Task: among 9 point defects in crystals that contain bismuth, find one with a maximum gap near the Fermi level of 0.575 eV, within 0.060 eV. Method: PBE+D3(BJ). Program: GPAW 26.7.0. One candidate per run.

Earlier calculations give the distance to the site's neighbours of each candidate. The table lists them.

| candidate | crystal structure | defect | mean distance to neighbours (Å) |
|---|---|---|---|
| Bi2TeSe2 | R-3m | 14.3% As | 3.04 |
| YBi2SbS6 | Cm | 8.33% Br | 3.08 |
| Bi2Te2Se | P2/m | 12.5% I | 3.33 |
| BiSCl | Pnma | Pb-doped, cell of 24 atoms | 2.86 |
| BiSI | Pnma | Se-doped, cell of 24 atoms | 2.81 |
| CuBiSCl2 | Cmcm | 25% Br | 2.92 |
| Bi2Sb2Te5S | Cm | Ge-doped, cell of 30 atoms | 2.98 |
| PbBi2Sb2Te7 | P3m1 | Mg-doped, cell of 36 atoms | 2.98 |
| BiSBr | Pnma | Hf-doped, cell of 24 atoms | 2.68 |

The choice uses a trend seen before in point defects in crystals that contain bismuth. Crystals of this kind with a larger distance to the site's neighbours mostly have a smaller maximum gap near the Fermi level.

Run 1 is for Ge-doped Bi2Sb2Te5S. It gives 0.240 eV. The result is too low. Next is a crystal with a smaller distance to the site's neighbours: CuBiSCl2 with 25% Br, with 2.92 Å. It gives 0.545 eV. This crystal is the one sought. The search ends.